Sought: the biaxial strain in the (001) plane at which AlInP2 (P-4m2) has a maximum zone-centre phonon frequency without LO shift of 390.3 cm⁻¹, within 0.7 cm⁻¹. Calculated with PBE in ABINIT 10.8.3. No settings other than -0.8, 0, +0.8 and +1.6 % are available for runs.

A first run at 0 % yields 400.8 cm⁻¹. Too high, with no direction known from one run. A second run at -0.8 % yields 405.6 cm⁻¹. A straight line through the last two runs reaches the target at about +1.75 %. The nearest available setting, +1.6 %, gives 390.7 cm⁻¹. The result is within the tolerance, and the search stops.